The target is a substitution energy of −2.136 eV, within 0.200 eV, among 12 point defects in crystals that contain silicon. The substitution energy is obtained for one candidate at a time from r2SCAN calculations in VASP 6.6.1.

Earlier calculations provide the change in volume per atom for each candidate, as given in the following table.

\begin{tabular}{lrrr}
\hline
candidate & crystal structure & defect & change in volume (\%) \\
\hline
Si4GeC3 & P-43m & B-doped, cell of 32 atoms & -3.701 \\
W2MoSi6 & C222 & Mn-doped, cell of 36 atoms & -0.713 \\
SrSiO3 & cubic perovskite & Ga-doped, cell of 40 atoms & 2.762 \\
Si3C & R3m & Al-doped, cell of 28 atoms & 0.799 \\
SiGe2Sn3N8 & Imm2 & Bi-doped, cell of 28 atoms & 4.593 \\
MgSiAs2 & I-42d & S-doped, cell of 32 atoms & -0.437 \\
Si & diamond & N-doped, cell of 54 atoms & -2.200 \\
MgSiN2 & R-3m & Au-doped, cell of 28 atoms & 4.121 \\
Si4Ge5Sn & Cm & B-doped, cell of 30 atoms & -2.768 \\
TiSiC2 & P3m1 & Bi-doped, cell of 36 atoms & 2.239 \\
CoNi3Si2 & Pmc2\_1 & Sb-doped, cell of 24 atoms & 3.980 \\
Si3Sn & P-3m1 & Ge-doped, cell of 32 atoms & 0.383 \\
\hline
\end{tabular}

In earlier results for point defects in crystals that contain silicon, the change in volume per atom and the substitution energy mostly rise together: a larger change in volume per atom goes with a higher substitution energy. This is used to select candidates.

The first candidate is Bi-doped TiSiC2, whose substitution energy comes out as 4.632 eV. The result lies above the target. Moving to a smaller change in volume per atom, the next candidate is B-doped Si4GeC3, at −3.701 %, and it gives −2.042 eV. The search is complete, since this crystal meets the target, −2.136 eV.